The question here is at which thickness of a film with (110) faces the electron affinity of BaSrO2 (P4/mmm) reaches 1.100 eV, within 0.005 eV. We answer it with PBE calculations in GPAW. The calculations are restricted to the following settings: 5.4, 8.2, 10.9 and 13.6 Å.

The initial setting is 8.2 Å, and it gives 1.197 eV.

That result is too high. To see which direction lowers it, a second run is made at 13.6 Å, giving 1.101 eV.

This is within the tolerance, and the search ends with two runs in total.